### Search among crystals that contain lead for a wanted mean nearest-neighbour distance

Question: which of 11 crystals that contain lead has a mean nearest-neighbour distance of 2.992 Å, within 0.030 Å? The mean nearest-neighbour distance is calculated for one candidate at a time with rev-vdW-DF2 in Quantum ESPRESSO. Listed below, the mean atomic mass of every candidate, known beforehand.

| candidate | structure | mean atomic mass (u) |
|---|---|---|
| SrPbBr4 | P4/nmm | 102.41 |
| TiPbS3 | R3m | 70.25 |
| PbS | Cmcm | 119.63 |
| SnPbI2Br2 | Pm | 123.25 |
| CdPbPCl | P3m1 | 96.51 |
| PbF2 | Pnma | 81.73 |
| GePbCO | P3m1 | 76.96 |
| AgPb4ClO4 | P4/n | 103.61 |
| PbTe | rock salt | 167.40 |
| SrPbAsI | R3m | 124.16 |
| Ge2SnPbTe5 | P3m1 | 123.24 |

For crystals that contain lead, mean atomic mass and mean nearest-neighbour distance have mostly risen together in earlier results: a higher mean atomic mass, a larger mean nearest-neighbour distance. Candidates are picked accordingly. Run 1: GePbCO. Result 2.053 Å. Since the value is below the target, PbTe follows, with its higher mean atomic mass of 167.40 u. It gives 3.262 Å. Since the value is above the target, SrPbAsI follows, with its lower mean atomic mass of 124.16 u. It gives 3.075 Å. A linear estimate through the last two points gives a mean atomic mass of about 104.97 u. Candidate AgPb4ClO4 (103.61 u) is nearest and gives 2.294 Å. The last two results, joined by a straight line, place the target near a mean atomic mass of 121.98 u. Of the remaining candidates, Ge2SnPbTe5 (123.24 u) is closest. Result 2.967 Å. That matches the target within tolerance. The search ends with this crystal.